### Finding the biaxial strain in the (0001) plane at which Mg2ZnO3 (P-3m1) reaches a target birefringence

The question here is at which biaxial strain in the (0001) plane the birefringence of Mg2ZnO3 (P-3m1) reaches -0.002, within 0.001, and we answer it with PBEsol calculations in VASP. Now, runs can be done at -1, 0, +1 and +2 %, but not at any other setting.

First we try +1 %. That gives -0.005.

We're too low, and we need a second point to see the trend, so we run at -1 %. The result is 0.008.

The results at -1 % and +1 % bracket the target. Running at 0 %, between the two, gives 0.002.

Neither neighbouring setting does the job. The result for 0 % and the one for +1 % bracket the target of -0.002, but both are outside the tolerance, so the search stops without a match. The nearer one is +1 %, at -0.005, and interpolating linearly between them puts the target at about +0.6 %.

If you want the whole sequence at a glance, every run so far is in the table below, in the order it was made.

```
strain (%)  birefringence, extraordinary less ordinary index
1                                                     -0.005
-1                                                     0.008
0                                                      0.002
```